Finding a suitable transverse speed of sound among crystals that contain arsenic

The aim is to find, among 16 crystals that contain arsenic, a crystal with a transverse speed of sound of 2.261 km/s, allowing 0.080 km/s. Calculations with PET-OMat-S in UPET are done for one candidate after another.

Each candidate's mean nearest-neighbour distance is known from earlier calculations. These values are shown below.

```
candidate         structure  mean nearest-neighbour distance (Å)
GaIn3As2N2             Fmm2                                2.231
AlGa2As2P              P3m1                                2.433
Zn3Ga3Sb2AsS3            Cm                                2.443
AlGaSbAs                 Pm                                2.541
Al6AsP5                C222                                2.393
In4As2PN                 P1                                2.414
Ga2In4Sb3As3         Pmn2_1                                2.650
Ga3In2Sb3As2             Cm                                2.629
Al3GaSbAs2P              Cm                                2.472
Ga3AsPN                P3m1                                2.198
B7As2P3N2              Imm2                                1.870
TmNiAs         half-Heusler                                2.613
Al2BAs2P               P3m1                                2.253
Al2GaSbAs2            I-4m2                                2.535
Al3AsPN                Imm2                                2.198
Ga3As2P                Imm2                                2.422
```

The choice of candidates is guided by earlier results for crystals that contain arsenic, in which a larger mean nearest-neighbour distance usually came with a lower transverse speed of sound.

The first candidate is TmNiAs, and its transverse speed of sound comes out as 2.641 km/s. This is too high, so a crystal with a larger mean nearest-neighbour distance is chosen next: Ga2In4Sb3As3, with a mean nearest-neighbour distance of 2.650 Å. It gives 2.118 km/s. As the value is too low, the next candidate should have a smaller mean nearest-neighbour distance. For Ga3In2Sb3As2, with 2.629 Å, the calculation gives 2.191 km/s. Since this result falls within the tolerance, this is the crystal that was sought, found after three runs.